Looking among crystals that contain tantalum for a set density

The search covers 10 crystals that contain tantalum, looking for a density of 11.32 g/cm³ give or take 0.20 g/cm³. Each candidate is calculated in turn, with PET-OMAD-S in UPET. The candidates, with their known mean atomic mass:

<table>
<tr><th>candidate</th><th>structure</th><th>mean atomic mass (u)</th></tr>
<tr><td>HfTa2Si3C6</td><td>P3m1</td><td>58.1</td></tr>
<tr><td>Ta2NbSi2C5</td><td>Imm2</td><td>57.1</td></tr>
<tr><td>TaMo</td><td>R-3m</td><td>138.4</td></tr>
<tr><td>TaNbMo2</td><td>Cmmm</td><td>116.4</td></tr>
<tr><td>Ta2N</td><td>R-3m</td><td>125.3</td></tr>
<tr><td>TaNb2V3N6</td><td>Amm2</td><td>50.3</td></tr>
<tr><td>TaIn3</td><td>P4/mmm</td><td>131.4</td></tr>
<tr><td>TaAs</td><td>P6_3/mmc</td><td>127.9</td></tr>
<tr><td>TaNbWP3</td><td>Cm</td><td>91.8</td></tr>
<tr><td>TaAlCoRu</td><td>P4mm</td><td>92.0</td></tr>
</table>

Earlier results suggest a rule for crystals that contain tantalum. Those with a higher mean atomic mass mostly show a higher density, and the next candidate is picked accordingly.

First candidate: Ta2N. It gives 15.86 g/cm³. Since the value is too high, HfTa2Si3C6 is chosen for its lower mean atomic mass of 58.1 u. Its result is 7.73 g/cm³. A straight line through the two latest results meets the target at a mean atomic mass of about 87.8 u. TaNbWP3 (91.8 u) is the nearest still untried, and it gives 10.15 g/cm³. A straight line through the last two results puts the target at a mean atomic mass of about 108.1 u. Of those left, TaNbMo2 comes nearest (116.4 u) and gives 11.84 g/cm³. Too high. The next candidate should have a lower mean atomic mass, so TaAlCoRu (92.0 u) is tried. It gives 11.24 g/cm³. That result meets the target of 11.32 g/cm³, and the search stops after five runs.